This search goes through 15 crystals that contain platinum to find an elastic constant C13 of 62.76 GPa, within 5.00 GPa. We calculate the elastic constant C13 with PET-OMAD-S in UPET 0.3.1 for one crystal at a time.

The following table collects the volume per atom of the candidates, as earlier calculations give it.

<table>
<tr><th>candidate</th><th>structure</th><th>volume per atom (Å³)</th></tr>
<tr><td>GaPt6Sb</td><td>P4/mmm</td><td>15.5</td></tr>
<tr><td>HfPt2</td><td>I4/mmm</td><td>16.8</td></tr>
<tr><td>PtRu5</td><td>P-6m2</td><td>13.6</td></tr>
<tr><td>TiAlPt2</td><td>P4mm</td><td>15.5</td></tr>
<tr><td>GaPt6Pb</td><td>P4/mmm</td><td>15.8</td></tr>
<tr><td>AgPtBi2</td><td>P-3m1</td><td>23.8</td></tr>
<tr><td>In2Pt8Sb</td><td>P4/mmm</td><td>16.8</td></tr>
<tr><td>In2Pt8P</td><td>P4/mmm</td><td>15.7</td></tr>
<tr><td>Al3Pt</td><td>P-6m2</td><td>15.6</td></tr>
<tr><td>ZnGa2Pt</td><td>P-3m1</td><td>17.4</td></tr>
<tr><td>LiCdPt6</td><td>P4/mmm</td><td>14.9</td></tr>
<tr><td>Al2InPt</td><td>P-3m1</td><td>20.1</td></tr>
<tr><td>PtMoSi</td><td>I4mm</td><td>14.1</td></tr>
<tr><td>MgPt</td><td>WC type</td><td>15.9</td></tr>
<tr><td>PtTe2</td><td>CdI2 type</td><td>24.5</td></tr>
</table>

Among crystals that contain platinum, a larger volume per atom mostly goes with a lower elastic constant C13, as earlier results show. The search uses this to choose its candidates. The search starts with PtRu5, whose elastic constant C13 comes out as 187.47 GPa. This is too high, so the next candidate has a larger volume per atom: Al2InPt, with 20.1 Å³. It gives 49.80 GPa. This is too low, so the next candidate has a smaller volume per atom: HfPt2, with 16.8 Å³. It gives 158.56 GPa. Since the value is too high, we choose ZnGa2Pt, with a larger volume per atom of 17.4 Å³. The calculation gives 64.90 GPa. So the search ends here, with the crystal it looks for.